Calculations with SevenNet-0, performed in SevenNet, are used to determine the biaxial strain in the (11-20) plane at which Li2TaSbO6 (R3) attains a density of 6.35 g/cm³, to within 0.02 g/cm³. The set of settings at which calculations were possible is limited to -1.2, 0, +1.2 and +2.4 %.

The search begins at +2.4 %, where the value obtained is 6.15 g/cm³.

The search has so far produced a value that is too low. As stretching a crystal usually lowers its density, the next run is made at 0 %, which returns 6.36 g/cm³.

This lies within the tolerance around the target of 6.35 g/cm³, and the search ends after two runs.

An interpolation between the runs places the exact value of 6.35 g/cm³ at approximately +0.11 %.